We want the biaxial strain in the (111) plane at which SrTiO3 (cubic perovskite) has a minimum direct gap of 3.62 eV, give or take 0.01 eV, and find it with G0W0@PBE in VASP 6.6.1. Structures were not relaxed in these runs but taken from a prior relaxation with PBEsol. Any answer must be taken from the settings that can actually be run, which are -3, -2, -1 and 0 %.

The search begins with a run at -3 %, giving 3.54 eV. The first setting tried sits at the edge of the range, and the result was too low. Only settings on one side are left to try. -2 % comes next and yields 3.62 eV. That is close enough to the target of 3.62 eV, and the search stops after two runs.